The question addressed here is what biaxial strain in the (001) plane gives ZnSnP2 (I-42d) an extinction coefficient at 193 nm of 2.859, within 0.005. It is answered by a sequence of r2SCAN (shifted to the B3LYP gap) calculations in VASP. Calculations are available only at the following settings: -2, -1, 0, +1 and +2 %.

At 0 %, the initial calculation yields 2.874. Being too high, this value calls for a second run, since the direction cannot be inferred from one point. At +1 % the result is 2.847. Although the target of 2.859 lies between the results for 0 % and +1 %, two adjacent settings, neither result is within the tolerance, and no further setting remains. Of the two, +1 % is closer, with 2.847. A linear estimate places the target at about +0.6 %.